For 14 crystals that contain palladium, the density of states near the Fermi level is not yet known. The crystal that reaches 0.323 states/eV per atom, within 0.020 states/eV per atom, is located by calculating the candidates successively with WC in Elk. These calculations start from structures that had been relaxed with r2SCAN.

The candidates, together with their known mean atomic mass, are as follows:

```
candidate    structure  mean atomic mass (u)
BaCaPd4Bi4      I4/mmm                143.90
Pd2Si         P6_3/mmc                 80.31
PdTe         rock salt                117.01
AlPd         CsCl type                 66.70
AuPdSn8           C222                125.31
PdTe         NiAs type                117.01
TaPd            P4/mmm                143.69
AuPd              R-3m                151.69
PdSn         NiAs type                112.56
LiPd2Ge        Heusler                 73.10
GaPd         CsCl type                 88.07
MgPd3       Cu3Au type                 85.89
BaCaPd4As4      I4/mmm                 90.28
CoPdSi4         P4/mmm                 46.28
```

Earlier results for crystals that contain palladium show that those with a higher mean atomic mass mostly have a higher density of states near the Fermi level. This guides the choice of candidates.

Starting with AuPdSn8, one obtains a density of states near the Fermi level of 0.418 states/eV per atom. Being too high, this result points to a crystal with a lower mean atomic mass. The choice falls on PdSn (112.56 u), which yields 0.492 states/eV per atom. The outcome for PdSn departs from what the mean atomic mass would suggest, moving away from the target. With this in mind, the search is continued. Since the value is too high, GaPd is calculated next, its mean atomic mass (88.07 u) being lower. The result is 0.328 states/eV per atom. This crystal therefore meets the requirement, and the search ends.